Here 9 crystals of space group P4/mmm that contain platinum are screened for a mean nearest-neighbour distance of 2.52 Å, with a tolerance of 0.01 Å, by calculating one candidate after the other with r2SCAN in the unnamed code. Below are the candidates together with their mean atomic mass, which is known already.

```
candidate  mean atomic mass (u)
CdPt                     153.75
PdPt                     150.75
PtMo                     145.52
CrPdPt2                  137.14
ZnCdPt2                  141.99
FeCoPt2                  126.23
MnNi6Pt                   75.27
MgTaPt2                  148.85
Pt2WMo                   167.49
```

Since earlier results for crystals of space group P4/mmm that contain platinum show that a higher mean atomic mass mostly comes with a larger mean nearest-neighbour distance, that relation is used to decide which candidate to try.

The first candidate is PtMo, and its mean nearest-neighbour distance comes out at 2.71 Å. Being too high, this calls for a candidate with a mean atomic mass that is lower. MnNi6Pt, at 75.27 u, gives 2.53 Å. This is the one we were after, which ends the search after two runs.